The aim of this search is to find the biaxial strain in the (001) plane at which the minimum direct gap of GaInSe2 (I222) reaches 0.361 eV, within 0.010 eV. Each setting is checked by a calculation with r2SCAN in VASP 6.6.1. Calculations are limited to a fixed set of settings, namely 0, +1.2, +2.4 and +3.6 %.

The first run, at 0 %, gives 0.225 eV. With the starting setting at the edge of what is available and its result below the target, the search can only proceed in one direction. It moves to +2.4 %, where the calculation returns 0.362 eV.

This result lies within the tolerance around the target of 0.361 eV, so the search stops here after two runs. If the results are interpolated, exactly 0.361 eV corresponds to a setting of about +2.38 %.